### Determination of the biaxial strain in the (001) plane at which KTaO3 (cubic perovskite) attains a prescribed volume per atom

For KTaO3 (cubic perovskite), the biaxial strain in the (001) plane is sought at which the volume per atom amounts to 12.431 Å³, with a tolerance of 0.050 Å³. Calculations with r2SCAN in GPAW 26.7.0 serve to find it. The settings open to calculation are restricted to -2.4, -1.2, 0, +1.2 and +2.4 %.

The search is begun at 0 %, where 12.704 Å³ is obtained.

Because the current result is too high and stretching a crystal usually gives it more volume, the search proceeds to -1.2 %. The value found there is 12.455 Å³. The tolerance is thereby met, and no further runs are needed.